Which of 12 crystals of space group P3m1 has a minimum optical phonon frequency of 124.1 cm⁻¹, within 3.0 cm⁻¹? Minimum optical phonon frequency is calculated for one candidate at a time with PBE+D3(BJ) in SIESTA 5.4.2.

Earlier calculations give the following volume per atom for each candidate.

| candidate | volume per atom (Å³) |
|---|---|
| ZnCdSeS | 24.29 |
| Mg2HgTe2Se | 31.66 |
| MgSnN2 | 14.46 |
| MgCd2AsP | 21.03 |
| MgHg3Te2S2 | 29.65 |
| GaAlSb2 | 29.27 |
| Ga3InTeSe3 | 27.52 |
| ZnCdHgSe3 | 27.57 |
| GaAlP2 | 20.52 |
| MgCdTeS | 28.93 |
| GaAlAs2 | 23.17 |
| LaLuO3 | 14.62 |

Among crystals of space group P3m1, a larger volume per atom has mostly gone with a lower minimum optical phonon frequency in earlier results, and the search uses this. The first candidate is Ga3InTeSe3. Its minimum optical phonon frequency is 19.4 cm⁻¹. Too low. Next candidate with a smaller volume per atom: MgSnN2 (14.46 Å³), result 122.8 cm⁻¹. This is the crystal being searched for, and the search ends.